The strain along [1-100] under uniaxial stress at which the volume per atom of BN (P6_3/mmc) reaches 9.13 Å³, within 0.01 Å³, is sought. It is determined by calculations with r2SCAN+rVV10 in VASP. Only the settings 0, +1.2, +2.4 and +3.6 % can be used for runs.

The initial run is carried out at +1.2 % and gives 8.94 Å³. The current value being too low, the next setting is taken on the side indicated by the fact that stretching a crystal usually gives it more volume. At +2.4 %, 9.03 Å³ is found.

From a straight line through the two latest points, the target is expected at about +3.7 %. A run at +3.6 %, the nearest possible setting, gives 9.13 Å³. The result agrees with the target, 9.13 Å³, to within the tolerance. The search is therefore stopped.